Searching films with (100) faces for a wanted minimum direct gap

The question is which of 12 films with (100) faces has a minimum direct gap of 1.72 eV, within 0.07 eV. It is answered by calculating the minimum direct gap of the candidates one by one, with PBEsol in the unnamed code.

From earlier calculations, the mean nearest-neighbour distance is already available for every candidate. These values are shown below.

| candidate | crystal structure | film | mean nearest-neighbour distance (Å) |
|---|---|---|---|
| TiWO5(100) | Pmn2_1 | 5.7 Å | 1.7810 |
| CdAg2SiS4(100) | I-42m | 11.0 Å | 2.2439 |
| ScHfTaO6(100) | P4_2nm | 7.2 Å | 1.9499 |
| Ag2SnSeS2(100) | Cmc2_1 | 12.2 Å | 2.4259 |
| GaInO3(100) | – | 13 Å, In at the surface | 1.9066 |
| Bi2SO2(100) | Pnnm | 3.8 Å | 2.2478 |
| KLaTi2O6(100) | I-42m | 10.9 Å | 1.9892 |
| SiGeN2O(100) | P2_1 | 4.8 Å | 1.6567 |
| Zn5TeSe2S2(100) | Imm2 | 8.0 Å | 2.3560 |
| HfSiO4(100) | Pmn2_1 | 4.5 Å | 1.7352 |
| SrO2(100) | Cmcm | 5.2 Å | 1.8053 |
| In3AsP2(100) | Imm2 | 4.2 Å | 2.5062 |

Earlier results for films with (100) faces show that those with a larger mean nearest-neighbour distance mostly have a smaller minimum direct gap. This is used to guide the choice of the next candidate.

To begin with, the minimum direct gap of SiGeN2O(100) is calculated. It is 2.86 eV.

A larger mean nearest-neighbour distance should bring the value down, so KLaTi2O6(100) is chosen, with 1.9892 Å. Its result is 2.43 eV.

This result is too high, so a crystal with a larger mean nearest-neighbour distance is chosen next: Bi2SO2(100), whose mean nearest-neighbour distance is 2.2478 Å. It gives 1.69 eV.

The crystal that was sought has thus been found.